Bulk modulus among crystals that contain lead

Among 17 crystals that contain lead, the target is a bulk modulus of 145.07 GPa to within 6.00 GPa. Calculations use MACE-MPA-0 in MACE and treat one candidate at a time. Earlier calculations give the formation energy of each candidate, listed below.

| candidate | structure | formation energy (eV/atom) |
|---|---|---|
| ScPbSe2I | I-4m2 | −1.01 |
| Ge7Pb | I-42m | 0.10 |
| Si4GeSn2PbO16 | Cm | −2.04 |
| RuPbO4 | Cmmm | −1.02 |
| Ba3PbO | Pm-3m | −1.40 |
| Ge3Pb | Cm | 0.15 |
| SrSiGePbO6 | Pmmm | −2.14 |
| GeSnPb2Se4 | P4/mmm | −0.41 |
| SrHf2PbS6 | Amm2 | −1.41 |
| ZrSiGePbO8 | P2 | −2.10 |
| BaSrPb2O6 | P4/mmm | −1.80 |
| Ca2TiPbO6 | P4/mmm | −2.38 |
| Zr2SiPb | Pmn2_1 | −0.39 |
| HfTi2Pb3O9 | P4mm | −2.54 |
| In4SiPb | R3m | 0.18 |
| GePb2Se2S | Immm | −0.42 |
| SiGePb2O8 | Cmm2 | −1.53 |

For crystals that contain lead, earlier results indicate that the bulk modulus is mostly lower where the formation energy is higher. The choice of candidates follows this trend.

Candidate 1, BaSrPb2O6, yields 105.70 GPa. To bring the value up, Ca2TiPbO6 is chosen for its lower formation energy of −2.38 eV/atom. It yields 146.28 GPa. This crystal meets the target of 145.07 GPa, and the search stops here.